### Films with (110) faces: search by ionisation energy

The task is to find, among 8 films with (110) faces, one with an ionisation energy within 0.070 eV of 4.687 eV. Each candidate requires a separate PBE calculation in PySCF. Before the calculations reported here, each structure was relaxed using LDA. Values of band gap for the candidates, from earlier calculations:

| candidate | crystal structure | film | band gap (eV) |
|---|---|---|---|
| CsTl2Cl3(110) | – | 8 Å, Tl at the surface | 2.31 |
| In5Sb3P2(110) | – | 11 Å, P at the surface | 0.39 |
| CsCl(110) | – | 8 Å, Cs at the surface | 4.55 |
| InAs(110) | zinc blende | 10.7 Å | 0.74 |
| CsAg2Cl3(110) | – | 8 Å, Ag at the surface | 0.58 |
| SnS2(110) | I-42d | 5.7 Å | 1.81 |
| In5Bi2Sb3(110) | – | 11 Å, Bi at the surface | 0.52 |
| InSb(110) | – | 11 Å, Sb at the surface | 0.58 |

Earlier results for films with (110) faces show that those with a larger band gap mostly have a higher ionisation energy. This guides the choice of the next candidate.

The first run, on CsCl(110), yields 5.354 eV. Too high. Next: CsTl2Cl3(110), with a smaller band gap (2.31 eV). Result: 6.073 eV. For CsTl2Cl3(110) the value departs from the target against the expected trend. Factors other than the band gap evidently contribute, and the search proceeds. Since the value lies above the target, In5Sb3P2(110) is chosen for its smaller band gap of 0.39 eV. It yields 4.710 eV. This is the crystal sought. The search is complete after three runs.